Our target is a volume per atom of 13.005 Å³ for Al3Co2CuW2 (Pmmm), with a tolerance of 0.050 Å³. The setting we vary is the pressure, and each run uses PBEsol in SIESTA 5.4.2. Calculations are available only at the following settings: 0, 4, 8 and 12 GPa.

At 8 GPa, the first calculation gives 12.643 Å³. The current value is too low. Since pressure lowers the volume per atom, the next setting has to lie on the side that corrects this, which is 0 GPa. It gives 13.117 Å³. The target lies between the results at 0 GPa and 8 GPa, so the next run is at 4 GPa, between the two. It gives 12.870 Å³. At this point the search has run out of settings to try. The results for 0 GPa and 4 GPa, which sit next to each other, lie on either side of 13.005 Å³, but both fall outside the tolerance. We report 0 GPa as the closest, with 13.117 Å³, and note that linear interpolation would place the target near 1.8 GPa.